Calculations with PBEsol in the unnamed code are used to find, among 12 crystals that contain rubidium, a crystal with a longitudinal speed of sound of 2.696 km/s, within 0.100 km/s. The candidates are treated one at a time.

Earlier calculations provide the volume per atom for every candidate. These values are collected below.

| candidate | structure | volume per atom (Å³) |
|---|---|---|
| Rb2KTaNb2O9 | P3m1 | 13.11 |
| RbIn | Fd-3m | 33.78 |
| RbAg2I3 | Cmcm | 37.12 |
| Rb2KTa3O9 | P3m1 | 12.93 |
| Rb2Au2IBr5 | P1 | 33.50 |
| Rb3Cr2Cl9 | P6_3/mmc | 26.31 |
| RbGaTe2 | P6_3/mmc | 31.57 |
| Rb3Mo2Cl9 | P6_3/mmc | 26.96 |
| RbInS2 | I4/mcm | 26.65 |
| CsRb3F4 | Pm-3m | 23.31 |
| Rb3W2Cl9 | P6_3/mmc | 26.80 |
| Rb2SeBr6 | Fm-3m | 31.85 |

Earlier results for crystals that contain rubidium show that those with a larger volume per atom mostly have a lower longitudinal speed of sound. This tendency guides the choice of candidates here. The calculation for Rb3W2Cl9, taken first, gives 2.396 km/s. The result is below the target, which points to a crystal with a smaller volume per atom. For Rb3Cr2Cl9, with a volume per atom of 26.31 Å³, the value obtained is 2.643 km/s. As this value is within the tolerance of the target, the search is concluded, and this crystal is the one sought.